I looked for the biaxial strain in the (110) plane that brings the density of InSb (zinc blende) to 5.446 g/cm³, within 0.010 g/cm³, using r2SCAN in VASP and trying one setting after another. Runs are possible only at -1.6, -0.8, 0, +0.8 and +1.6 %, so that is the set of settings to choose from.

To begin with I tried -1.6 %, which gave 5.689 g/cm³.
Since the value was too high and stretching a crystal usually lowers its density, the sensible next step was 0 %. It gave 5.571 g/cm³.
Drawing a straight line through the last two results puts the target at roughly +1.69 %. The closest setting I could use was +1.6 %, and there the result was 5.452 g/cm³.
Since this lies within the tolerance, the search was complete after three runs.